The question is at which biaxial strain in the (11-20) plane the volume per atom of Mg2Ni (P6_222) reaches 17.68 Å³, within 0.04 Å³. Calculations with PBE in VASP answer it. Only the settings -1.2, 0, +1.2 and +2.4 % are available for runs.

Run one is at 0 %. It gives 17.16 Å³.
The value so far is too low. It is known that stretching a crystal usually gives it more volume. The next setting is chosen on the side this points to. That setting is +1.2 %. It gives 17.43 Å³.
A linear estimate from the last two runs puts the target near +2.3 %. The run is made at +2.4 %, the closest setting. The result is 17.70 Å³.
This value counts as a match for the target of 17.68 Å³. The search ends here.